### Search over pressure for a given minimum direct gap of ZnGaTlO4 (R3m)

The question addressed here is at which pressure the minimum direct gap of ZnGaTlO4 (R3m) comes to 0.496 eV, allowing a deviation of 0.004 eV. Calculations with PBEsol, run in Quantum ESPRESSO, are used to answer it. Calculations in this data set can be run only at 0, 1.5, 3 and 4.5 GPa, and no intermediate settings are available.

A first calculation at 1.5 GPa returns 0.442 eV. This is too low, and a single run does not show which way to move, so a second run is made at 3 GPa, which gives 0.469 eV.

Drawing a straight line through the two most recent results puts the target at about 4.5 GPa. The closest setting that can be used is 4.5 GPa, which gives 0.495 eV. With this the search was complete, since the result is within the tolerance.